Our goal is a crystal with a formation energy of -0.873 eV/atom, within 0.100 eV/atom, among 16 crystals that contain niobium. With PBE in CP2K, we calculate one candidate at a time until we find one.

From earlier calculations we know the volume per atom of each candidate, and these values are collected in the table that follows.

| candidate | structure | volume per atom (Å³) |
|---|---|---|
| NbW2CN2 | P3m1 | 10.63 |
| KNbO3 | R-3 | 15.86 |
| Nb4Se3 | R-3m | 18.93 |
| Nb3Al | Pm-3n | 17.51 |
| Sr2ZrNbO6 | P4/m | 13.95 |
| SrTiNbSnO6 | F-43m | 12.98 |
| Nb2Pb2O7 | Fd-3m | 14.51 |
| NbAl8CuRh2 | Cmmm | 18.08 |
| NbMoN2 | Pmm2 | 10.55 |
| Nb4CN4 | I4/m | 11.77 |
| NbGa3 | I4/mmm | 16.28 |
| Sr4ScNbO8 | C2/m | 15.17 |
| YHf2Nb | Pmm2 | 23.38 |
| Na2TaNbO6 | C2 | 13.88 |
| Nb4Zn3Al6Si3 | Pmm2 | 15.47 |
| Ta3NbAsP3 | Cm | 16.32 |

For crystals that contain niobium, earlier results suggest that a larger volume per atom mostly goes with a higher formation energy. This trend helps us decide which candidate to try next. We start with NbAl8CuRh2, whose formation energy comes out as -0.308 eV/atom. Too high. A crystal with a smaller volume per atom should bring us closer, so we try Ta3NbAsP3 with 16.32 Å³, which gives -0.882 eV/atom. This matches the target of -0.873 eV/atom, so the search stops after two runs.